The question here is which of 12 crystals that contain zinc has a Young's modulus of 46.3 GPa, within 6.0 GPa. The Young's modulus is calculated one candidate at a time with PBE in VASP. The table below lists the formation energy of each candidate, taken from earlier calculations.

```
candidate,structure,formation energy (eV/atom)
Zn2SiGeP4,I-4,-0.2754
MgZn3Se4,Pmm2,-0.8356
Zn3CdSe2S2,P3m1,-0.6810
ZnIn4HgS8,F-43m,-0.5222
HfZnO3,R3c,-2.6458
MgSc4ZnO8,F-43m,-3.1050
Zn3Te2Se,P6_3mc,-0.5165
ZnHg2Te2S,Cm,-0.2644
Zn2Cd2SeS3,P3m1,-0.6725
ZrZn2,cubic Laves,-0.2788
MgZn2CdO4,Amm2,-1.5927
Mg3ZnO4,Cmmm,-2.3741
```

For crystals that contain zinc, previous calculations suggest that a higher formation energy usually goes together with a smaller value of the Young's modulus. The search made use of this trend. Zn3Te2Se is calculated first, with a result of 59.3 GPa. The result lies above the target, so Zn2SiGeP4 is tried next, as its formation energy is higher (-0.2754 eV/atom). It gives 126.3 GPa. Here the rule of thumb fails, because the result for Zn2SiGeP4 moved away from the target. The formation energy alone does not decide the outcome, so the search continues. Since the result is above the target, a crystal with a higher formation energy is chosen next. This is ZnHg2Te2S, whose formation energy is -0.2644 eV/atom, and it gives 43.6 GPa. This matches the target of 46.3 GPa within the tolerance, so the search among the crystals ends here.